Calculations with PET-OMat-S in UPET are used to identify which of 13 crystals of space group R3m reaches a Debye temperature of 257.5 K, within 20.0 K. The candidates are treated one at a time.

Earlier calculations provide the mean nearest-neighbour distance of each candidate, as listed below.

\begin{tabular}{lr}
\hline
candidate & mean nearest-neighbour distance (Å) \\
\hline
AlGa6As4N3 & 2.18 \\
YSc3InN5 & 2.30 \\
MgZn4Se5 & 2.49 \\
Cd4HgTe4Se & 2.81 \\
Zr2Ti5C3N4 & 2.18 \\
CuSnTeSe & 2.78 \\
ZrWMoC2 & 2.17 \\
V2NiRuSi2 & 2.40 \\
TiNi2Cu & 2.53 \\
CdPb3Se2S2 & 2.95 \\
Mg2AsI & 2.63 \\
Si5Sn2 & 2.44 \\
Al2Co2Cu3 & 2.53 \\
\hline
\end{tabular}

Earlier results for crystals of space group R3m show that those with a larger mean nearest-neighbour distance mostly have a lower Debye temperature, and this guides the choice among the candidates.

Calculated first, V2NiRuSi2 has a Debye temperature of 435.6 K.

With the value above the target, Mg2AsI is chosen for its larger mean nearest-neighbour distance of 2.63 Å. Its result is 163.9 K.

Too low, then. Moving to a smaller mean nearest-neighbour distance leads to MgZn4Se5 (2.49 Å), for which the calculation returns 262.3 K.

With this value close to 257.5 K, the search has found its crystal after three runs.